Among 11 crystals that contain niobium, which one has a minimum direct gap of 3.89 eV (within 0.06 eV)? We compute candidates singly with LAK in VASP. We take the crystal structures from an earlier relaxation with PBEsol.

The table below lists the known mean atomic mass of each candidate.

| candidate | mean atomic mass (u) |
|---|---|
| ScNbO4 (Pmn2_1) | 33.64 |
| LuNbO4 (P-4m2) | 55.31 |
| TaNb2VO10 (Pm) | 41.26 |
| LiNbO3 (Amm2) | 29.57 |
| Li2TaNbO6 (R-3) | 38.37 |
| NaNbO3 (Amm2) | 32.78 |
| NbPb2BiO6 (Pmm2) | 81.23 |
| KNbO2 (P6_3/mmc) | 41.00 |
| KNbO3 (Amm2) | 36.00 |
| ScNbO4 (P-4m2) | 33.64 |
| RbNbO3 (Amm2) | 45.27 |

We let earlier results guide the choice: for crystals that contain niobium, the minimum direct gap is mostly smaller where the mean atomic mass is higher.

The search begins with NaNbO3 and obtains 3.53 eV.

Too low, so we turn to a lower mean atomic mass and pick LiNbO3 (29.57 u). The result is 3.90 eV.

This meets the target 3.89 eV, so this crystal is the one we look for. The search ends after two runs.